Aim: find the share of P replaced by As at which LaP (rock salt) has a density of 6.145 g/cm³, within 0.050 g/cm³. Calculations with PET-OMAD-S in UPET. Settings that can be run are limited to 0, 25, 50, 75 and 100 %.

First run at 75 %: 5.909 g/cm³. Too low. One run does not show which way to go, so a second run at 50 %: 5.676 g/cm³. Wrong direction. Run at 100 %, on the other side, gives 6.141 g/cm³. That meets the target 6.145 g/cm³ within tolerance. Search stopped after three runs.